At which biaxial strain in the (0001) plane does the mean nearest-neighbour distance of GaInSbAs (R3m) reach 2.685 Å, within 0.002 Å? Calculations with MACE-MPA-0 in MACE 0.3.16 answer this. Calculations are available only at the following settings: 0, +1.2, +2.4 and +3.6 %.

A first run at +1.2 % yields 2.673 Å. The value so far is too low. Since stretching a crystal usually moves its atoms apart, the next setting should lie on the side this indicates, so we try +2.4 %. It gives 2.686 Å.

That is close enough to 2.685 Å, and the search stops after two runs. If we interpolate between the runs, exactly 2.685 Å corresponds to about +2.31 %.